## Searching crystals that contain sulfur for a target band gap

We search 12 crystals that contain sulfur for a band gap of 1.042 eV, with a tolerance of 0.070 eV, calculating one candidate at a time with PBE+D3(BJ) in GPAW. Structural relaxation was done beforehand, with PBE.

We already know the mean atomic mass of all the candidates. The values are listed below.

| candidate | structure | mean atomic mass (u) |
|---|---|---|
| Na2SO | P31m | 23.5 |
| MgZnCdS3 | P3m1 | 49.7 |
| AgPb4Se4S4 | R3m | 106.2 |
| Zn2SeS | P3m1 | 60.4 |
| Cd3Se2S | Imm2 | 87.9 |
| Cd2Hg2SeS3 | Amm2 | 100.1 |
| AlInS3 | R3c | 47.6 |
| CdS | zinc blende | 72.2 |
| ZnCdSeS | P3m1 | 72.2 |
| Zn3CdSe2S2 | Fmm2 | 66.3 |
| Cd4SeS3 | Amm2 | 78.1 |
| Ga2CdS4 | I-4 | 54.3 |

Previous work on crystals that contain sulfur shows that a higher mean atomic mass mostly comes with a smaller band gap, which gives us a sensible order in which to try the candidates.

We start with Cd4SeS3. Its band gap is calculated to be 0.800 eV.

Too low. A lower mean atomic mass should help, so Zn3CdSe2S2 is next, with a mean atomic mass of 66.3 u. It gives 1.184 eV.

To bring the value down, we pick a crystal with a higher mean atomic mass: CdS, at 72.2 u. This gives 1.019 eV.

The result for CdS, 1.019 eV, is close enough to 1.042 eV, and the search ends after three runs.